The task is to determine the strain along [1-100] under uniaxial stress that brings the volume per atom of LiTaO3 (R3c) to 10.64 Å³ ± 0.01 Å³, by calculations with HSE06 in VASP 6.6.1. Calculations are available only at -1, 0, +1 and +2 %.

A first calculation at +1 % yields 10.58 Å³. The value so far is too low. Since stretching a crystal usually gives it more volume, the next setting is +2 %. It gives 10.64 Å³. The search ends here, after two runs. The result is within the tolerance.